## Pressure and the band gap of ZnSe (zinc blende)

Calculations with PBE, performed in the unnamed code, are used to determine the pressure at which ZnSe (zinc blende) attains a band gap of 1.29 eV, within 0.03 eV. Runs are restricted to the settings -2, -1, 0, 0.9, 2.1, 4.5, 9, 15, 22.5 and 30 GPa.

The initial run is made at 0 GPa and gives 1.15 eV.

This value is too low, and a single run does not show which way to go. A second run is therefore made at 2.1 GPa, giving 1.29 eV. This satisfies the tolerance. In total the search comprised two runs.